For CoPd (Pmma), the biaxial strain in the (001) plane is varied until the Fermi velocity reaches 2.588 ×10⁵ m/s within 0.020 ×10⁵ m/s. Each run is a PBEsol calculation in VASP. At present, the runs are limited to -3, -1.5, 0, +1.5 and +3 %.

The first run, at 0 %, gives 2.703 ×10⁵ m/s.

The value is above the target. With only one run, the direction is not yet known, so +1.5 % is tried next and gives 2.585 ×10⁵ m/s. This is within the tolerance, so the search ends here.